For CrClO (single layer), the strain along the line at right angles to a shortest lattice vector under uniaxial stress required for an ionisation energy of 6.829 eV within 0.006 eV is located by successive PBEsol+U runs in VASP. Calculations are available only at the following settings: -1, -0.5, 0, +0.5 and +1 %.

The first run, at 0 %, gives 6.866 eV. The result is above the target. A single run does not indicate the direction, so -1 % is tested next, giving 6.798 eV. From a straight line through the last two runs, the target lies at about -0.54 %. The run at -0.5 %, the closest available setting, gives 6.833 eV. This lies within the tolerance, and the search ends.